# The density of states near the Fermi level of crystals that contain tantalum and the choice of a candidate

This search covers 13 crystals that contain tantalum. The target is a density of states near the Fermi level of 0.28 states/eV per atom, within 0.03 states/eV per atom, calculated with PBEsol in the unnamed plane-wave code for one candidate at a time. The table below gives the known mean atomic mass of every candidate.

```
candidate          mean atomic mass (u)
TaWCN (P3m1)                      97.70
Ta2VC3 (Immm)                     74.81
Ta2NbN3 (P-62m)                   82.80
TaNb3N4 (Imm2)                    64.46
TaNbN (P4/nmm)                    95.95
Ta2W3CN4 (Amm2)                   98.15
ZrTaNbRu3 (P4mm)                 111.38
Ta2Nb3P5 (C2/m)                   79.55
ZrTa2NbSi2 (Fmm2)                100.37
TaCu5 (C2/m)                      83.11
TiTaMo2 (P2/m)                   105.18
HfTaSiC (R3m)                     99.88
TaAl2Ru3 (P4/mmm)                 89.69
```

The choice is guided by earlier results for crystals that contain tantalum: in these, a higher mean atomic mass mostly accompanies a higher density of states near the Fermi level. The search begins with TaWCN. Its density of states near the Fermi level is calculated as 0.09 states/eV per atom. The result falls short of the target, so the search turns to a higher mean atomic mass. With TiTaMo2, whose mean atomic mass is 105.18 u, the value is 1.13 states/eV per atom. A linear estimate places the target at a mean atomic mass of about 99.07 u. Among the remaining candidates, HfTaSiC is nearest with 99.88 u, and its result is 0.57 states/eV per atom. A straight line through the last two results puts the target at a mean atomic mass of about 97.14 u. Of the candidates left, Ta2W3CN4 comes nearest (98.15 u), and it gives 0.33 states/eV per atom. The search ends here without a match. On the results so far and the rule guiding the search, the sought crystal should have a mean atomic mass between 97.70 u and 98.15 u, but none of the untried candidates falls in that range. The nearest result was that of Ta2W3CN4, at 0.33 states/eV per atom.